To find the thickness of a hydrogen-capped film with (100) faces that brings the ionisation energy of SiSn (Pmma) to 4.526 eV within 0.020 eV, a series of PBE+D3(BJ) calculations was run in VASP. The calculations start from structures that had been relaxed with PBE. Calculations are, however, available only at 4.2, 6.3, 8.4 and 10.5 Å, so the answer must be drawn from these settings alone.

We begin at 4.2 Å, which gives 4.975 eV. 8.4 Å is taken next, because the first run, made at the outermost setting, returned a value that was too high and so left only one direction open. The value at 8.4 Å is 4.581 eV. Continuing in the same direction to 10.5 Å, one obtains 4.516 eV. The target of 4.526 eV is thereby met to within the tolerance, and the search stops here.

The calculations just described are summarised, run by run and in the order performed, in the following table.

```
thickness (Å)	ionisation energy (eV)
4.2	4.975
8.4	4.581
10.5	4.516
```